## Finding a crystal with a specified shear modulus among crystals of space group R-3m

Which of 10 crystals of space group R-3m reaches a shear modulus of 152.6 GPa, within 5.0 GPa? We answer by computing candidates in turn with PET-MAD-S 1.6 in UPET 0.3.1. Earlier calculations give the mean nearest-neighbour distance of each candidate, as listed below.

| candidate | mean nearest-neighbour distance (Å) |
|---|---|
| HfZnN2 | 2.21 |
| Hf5CN4 | 2.26 |
| Zr5C2N3 | 2.31 |
| TiVGe2 | 2.51 |
| Mg4GaBi | 2.77 |
| MgSn2As2 | 2.78 |
| CuAu6 | 2.80 |
| Sc2GeTe | 2.80 |
| Hf2Ti3C5 | 2.22 |
| Cs2Rb2PI | 3.54 |

Among crystals of space group R-3m, those with a larger mean nearest-neighbour distance mostly have a lower shear modulus, according to earlier results. The search uses this trend.

The first candidate is Sc2GeTe. Its shear modulus comes out as 48.4 GPa. The result undershoots. A smaller mean nearest-neighbour distance should help, so we take Hf2Ti3C5 (2.22 Å). It returns 178.2 GPa. By a linear estimate, the target corresponds to a mean nearest-neighbour distance of about 2.33 Å. Zr5C2N3, at 2.31 Å, is the nearest remaining choice. It yields 152.8 GPa. The search is complete after three runs, as this crystal meets the target within the tolerance.